**The minimum direct gap of Mg4SiGe (P4/mmm) as a function of thickness of a film with (101) faces**

We want to find the thickness of a film with (101) faces at which Mg4SiGe (P4/mmm) has a minimum direct gap of 0.79 eV, to within 0.02 eV. The calculations use r2SCAN in the unnamed plane-wave code. Only the settings 3.6, 7.2, 10.9 and 14.5 Å can actually be computed here.

The first run, at 3.6 Å, gives 1.12 eV. We started at the edge of the range and landed too high. From here the search can only go one way, so we try 7.2 Å. This gives 0.99 eV. Right direction, too small a step. Going on to 10.9 Å gives 0.80 eV. This is within the tolerance, and no further runs are needed.